The question here is which of 14 aluminium-doped crystals has a substitution energy of 2.66 eV, within 0.10 eV. We calculate the substitution energy for one candidate at a time with PET-OMat-S in UPET 0.3.1. Earlier calculations give the change in volume per atom for each candidate:

```
candidate,crystal structure,defect,change in volume (%)
Ge,R-3,"Al-doped, cell of 32 atoms",-0.3
CoNi2Si6,P-3m1,"Al-doped, cell of 36 atoms",0.6
Si6GeC5,Pmm2,"Al-doped, cell of 48 atoms",0.7
SiO2,C222_1,"Al-doped, cell of 36 atoms",1.3
Zn2TeS,R3m,"Al-doped, cell of 28 atoms",0.8
SiGe3Sn2N8,Pm,"Al-doped, cell of 28 atoms",-2.3
Si2Ge3Sn,C222,"Al-doped, cell of 24 atoms",0.8
SiGeO4,Cmmm,"Al-doped, cell of 24 atoms",1.9
ZnHgSn2Sb4,I-4,"Al-doped, cell of 32 atoms",-1.6
Si5GeN8,Pm,"Al-doped, cell of 28 atoms",1.7
Be2B,antifluorite,"Al-doped, cell of 48 atoms",1.9
TiNiSi4,R-3m,"Al-doped, cell of 24 atoms",3.5
FeCoNi,Imm2,"Al-doped, cell of 27 atoms",0.6
Si7Sn,P3m1,"Al-doped, cell of 32 atoms",-1.3
```

To choose among the candidates, we lean on earlier results for aluminium-doped crystals. In those, a larger change in volume per atom mostly came with a higher substitution energy.

Starting with Al-doped Zn2TeS, we get 0.41 eV. To bring the value up, we choose a crystal with a larger change in volume per atom, namely Al-doped TiNiSi4 (3.5 %). The result is 2.62 eV. So this crystal matches within the tolerance, and the search stops here.